The search covers 9 crystals of space group C2/c that contain gold, looking for a formation energy of -0.24 eV/atom with a tolerance of 0.05 eV/atom. Each candidate is calculated separately with PBE+U in VASP.

Earlier calculations give the volume per atom of each candidate, listed in the table below.

```json
[
  {"candidate": "CoAgAuO2", "volume per atom (Å³)": 17.20},
  {"candidate": "VAuO4", "volume per atom (Å³)": 17.64},
  {"candidate": "EuAu4As4P2", "volume per atom (Å³)": 21.91},
  {"candidate": "VAu3O4", "volume per atom (Å³)": 18.85},
  {"candidate": "EuNi2Au4", "volume per atom (Å³)": 18.09},
  {"candidate": "FeAuF3", "volume per atom (Å³)": 14.75},
  {"candidate": "CrAgAuO3", "volume per atom (Å³)": 13.32},
  {"candidate": "VAgAu2O4", "volume per atom (Å³)": 17.08},
  {"candidate": "VAu2O3", "volume per atom (Å³)": 15.77}
]
```

Earlier results show a trend among crystals of space group C2/c that contain gold: the volume per atom and the formation energy mostly rise together, so a larger volume per atom points to a higher formation energy. The candidates are chosen accordingly.

The search opens with VAgAu2O4, at -1.13 eV/atom.

The next candidate, EuAu4As4P2, has a larger volume per atom of 21.91 Å³, chosen because the last result was too low. Its result is -0.19 eV/atom.

With this result the crystal sought is found, and no further candidates are examined.